**Matching a target longitudinal speed of sound within crystals that contain vanadium**

Using PET-OMat-S in UPET 0.3.1, I calculate the longitudinal speed of sound of 12 crystals that contain vanadium one at a time until one reaches 5.928 km/s within 0.200 km/s. From earlier calculations I already have the volume per atom for every candidate:

| candidate | structure | volume per atom (Å³) |
|---|---|---|
| Ba2LaVO6 | I4/m | 15.6 |
| Li6VBr7Cl | I4mm | 21.8 |
| LiVSe2 | R-3m | 18.6 |
| V3CN2 | Immm | 8.9 |
| Ti3VSi8 | Amm2 | 14.0 |
| Li3VS4 | P-43m | 26.5 |
| Y3VO6 | P-62m | 17.3 |
| Hf2TiVMo8 | P-4m2 | 17.3 |
| NbVCrN3 | P-62c | 10.1 |
| Lu2VAsO8 | I-4m2 | 12.9 |
| V8Pt | I4/mmm | 13.6 |
| V6WN7 | R-3 | 9.0 |

For crystals that contain vanadium, earlier results link a larger volume per atom to a lower value of longitudinal speed of sound in most cases. I pick candidates with this in mind.

1. My first run is for V8Pt, and the result is 5.698 km/s.
2. Below the target. A crystal with a smaller volume per atom comes next, Lu2VAsO8 with 12.9 Å³, giving 5.753 km/s.

With this crystal the search is complete after two runs.